# Matching a required band gap within crystals of space group P4mm

This search targets a band gap of 3.45 eV, within 0.10 eV, among 9 crystals of space group P4mm. Each candidate is calculated separately with HSE06 in the unnamed plane-wave code. These calculations start from structures relaxed with r2SCAN.

Each candidate's mean atomic mass, known in advance, is given in the table.

```
candidate   mean atomic mass (u)
TaV2MoGe2                  87.34
TaAl3Rh2                   77.95
TaNbRu3W                  126.82
Ba2HfTiO6                  59.70
LiNbO3                     29.57
Ba3HfTi2O9                 55.35
CsNbO3                     54.76
BaTiO3                     46.64
TaAl3Cu2                   64.83
```

Prior data on crystals of space group P4mm link a higher mean atomic mass with a smaller band gap in most cases. This relation directs the search.

First, TaNbRu3W is calculated, yielding 0.00 eV.

Since the value lies below the target, we choose TaAl3Rh2, a crystal with a lower mean atomic mass (77.95 u). It returns 0.00 eV.

Too low: the next candidate needs a lower mean atomic mass. LiNbO3, at 29.57 u, yields 3.44 eV.

No further candidates need to be examined, since this crystal meets the tolerance.